Take Nb2C (CdI2 type). Which pressure gives it a Fermi velocity of 3.132 ×10⁵ m/s, to within 0.006 ×10⁵ m/s? We'll find out by running PBEsol in VASP. The choices are 0, 3, 6 and 12 GPa. Those are the only settings we can run.

First run: 0 GPa. Result: 3.005 ×10⁵ m/s. The first run used the extreme setting. Its value came out too low. That leaves one direction. We try 6 GPa and get 3.064 ×10⁵ m/s. Draw a straight line through the last two runs. It hits the target at about 12.9 GPa. The nearest setting we can use is 12 GPa. There we get 3.133 ×10⁵ m/s. Close enough to 3.132 ×10⁵ m/s. We can stop.